# Locating the share of S replaced by Se at which MgSnPb4S6 (P2/m) attains a given lattice parameter a

To establish the share of S replaced by Se that gives MgSnPb4S6 (P2/m) a lattice parameter a of 7.4521 Å (tolerance 0.0100 Å), a series of PBE calculations was performed with VASP. Runs are available at 0, 33.3, 66.7, 83.3 and 100 % and at no other settings.

At 33.3 %, the initial run gave a value of 7.2944 Å. The value is too low, and one point alone does not indicate the direction of the trend. A second run at 0 % gave 7.1836 Å. A straight line through the last two points reaches the target at about 81 %. The nearest available setting is 83.3 %, which gave 7.4111 Å. A linear estimate based on the last two runs places the target near 98 %. We therefore calculated at 100 %, the closest available setting, and obtained 7.4505 Å. With this value inside the tolerance, the search was concluded.